# Screening crystals of two elements for a chosen maximum zone-centre phonon frequency without LO shift

Task: find which of 11 crystals of two elements had a maximum zone-centre phonon frequency without LO shift of 754.8 cm⁻¹, within 20.0 cm⁻¹. The maximum zone-centre phonon frequency without LO shift was calculated with LDA in CP2K 2026.2, one candidate at a time. The mean nearest-neighbour distance of each candidate was already known from earlier calculations:

```
candidate         mean nearest-neighbour distance (Å)
Si7Ge (R3)                                       2.34
SnC (P-6m2)                                      2.03
Ga3Te4 (Fd-3m)                                   2.70
SnAs (rock salt)                                 2.83
ScN (rock salt)                                  2.22
CdO (wurtzite)                                   2.17
Si5Pb3 (Amm2)                                    2.46
Si5C7 (Amm2)                                     1.65
GeSn (wurtzite)                                  2.60
Ge7C (P-43m)                                     2.20
Bi2Se3 (R-3m)                                    2.89
```

The next candidate was chosen using earlier results for crystals of two elements, in which a larger mean nearest-neighbour distance mostly came with a lower maximum zone-centre phonon frequency without LO shift.

The search began with Ge7C. Result: 509.4 cm⁻¹. To bring the value up toward the target, a smaller mean nearest-neighbour distance was tried: SnC, at 2.03 Å, which gave 752.3 cm⁻¹. The value fell within the tolerance, so the search ended with this crystal.